We seek the biaxial strain in the (0001) plane at which the mean nearest-neighbour distance of NaLiS2 (P6_3/mmc) equals 2.443 Å to within 0.003 Å. The calculations use PBEsol as implemented in GPAW. Runs are limited to -3, -1.5, 0, +1.5 and +3 %, and no intermediate settings are available.

We begin at 0 %, which gives 2.429 Å. Physically, stretching a crystal usually moves its atoms apart. As the value so far is too low, the next run was made with +1.5 %, which yields 2.443 Å. With this, the target of 2.443 Å is met within the tolerance, and the search stops here.